Reaching a chosen in-plane stress in Mg2ZnCdS4 (I-42m) by adjusting biaxial strain in the (001) plane

At which biaxial strain in the (001) plane does the in-plane stress of Mg2ZnCdS4 (I-42m) reach 0.648 GPa, within 0.100 GPa? To answer this, calculations with PBE in VASP 6.6.1 are run at several settings. A run is possible at each of -2.4, -1.2, +1.2 and +2.4 %, and these are the only settings we can use.

We begin at +2.4 %, where the calculation yields 1.302 GPa.

The result up to this point is too high. It is known that more stretching needs more tensile stress, so the setting has to be shifted accordingly, and with +1.2 % the calculation gives 0.676 GPa.

This lies within the tolerance of the target, so the search ends here.